The aim is to find, among 13 crystals of space group P4/mmm, one with a longitudinal speed of sound of 4.28 km/s to within 0.07 km/s. Candidates are calculated one after another using SevenNet-0 in SevenNet 0.13.0. Earlier calculations give the mean nearest-neighbour distance of each candidate, as listed below.

```
candidate   mean nearest-neighbour distance (Å)
NiPt                                      2.641
Sr2ZrTaO6                                 2.215
TaAl                                      2.859
Ba2Hf3PbO9                                2.262
TaNbCo6                                   2.572
BeNiPt2                                   2.563
K2NbSbO6                                  2.189
Al2CoCu                                   2.502
ZrTiPb2O6                                 2.170
Ca2SnPbO6                                 2.218
Ba2TiTaO6                                 2.189
Y3InP2N2                                  2.651
MnPd                                      2.712
```

Among crystals of space group P4/mmm, a larger mean nearest-neighbour distance has mostly gone with a lower longitudinal speed of sound in earlier results. The choice of candidate follows this.

For the first candidate, Ba2Hf3PbO9, the longitudinal speed of sound comes out as 5.70 km/s.

A larger mean nearest-neighbour distance is needed after this high result, and NiPt, at 2.641 Å, is calculated next, giving 4.59 km/s.

A straight line through the last two results places the target at a mean nearest-neighbour distance of about 2.747 Å. Of the remaining candidates, MnPd comes closest (2.712 Å), and it gives 4.30 km/s.

In total three runs were needed to find the crystal that was looked for.